Which of 15 crystals that contain tin comes to a mean nearest-neighbour distance of 2.0977 Å, within 0.0400 Å, was determined through successive PBEsol calculations in GPAW, one candidate per run. The mean atomic mass of each candidate is already known and is listed in the following table.

| candidate | structure | mean atomic mass (u) |
|---|---|---|
| PdPtSn8 | C222 | 125.1 |
| CoAgSn2 | P-3m1 | 101.1 |
| CsSn2AsBr2 | P-6m2 | 100.8 |
| Zn7SnSe4S4 | Cmmm | 63.8 |
| Zr10AlCd6Sn | P-31m | 96.2 |
| SnPbSeS | I-4m2 | 109.2 |
| Ba2ZrSnO6 | Fm-3m | 58.1 |
| SrCuSnO4 | I4mm | 47.7 |
| SiSn3O8 | Pmm2 | 42.7 |
| SiSn2Pb | P3m1 | 118.2 |
| LaPt2Sn | P4/mmm | 161.9 |
| Ti2SiSn | P-6m2 | 60.6 |
| Si3SnO8 | P3m1 | 27.6 |
| Co2NiSn | F-43m | 73.8 |
| Ca6GeSnO2 | Fm-3m | 46.4 |

In earlier results for crystals that contain tin, the mean atomic mass and the mean nearest-neighbour distance mostly rise together, and this relation guided which candidate came next. The search begins with SnPbSeS, which gives 2.9089 Å. The value being too high, the search turns to SiSn3O8, which has a lower mean atomic mass (42.7 u). Its calculated value is 1.9233 Å. A linear estimate from the two latest results places the target near a mean atomic mass of 54.5 u. The nearest remaining crystal is Ba2ZrSnO6 (58.1 u), which yields 2.2428 Å. A straight line through the last two results puts the target at a mean atomic mass of about 51.1 u. Of the remaining candidates, SrCuSnO4 comes closest with 47.7 u, and it gives 2.0706 Å. This crystal is therefore the one that was sought, and the search ended there.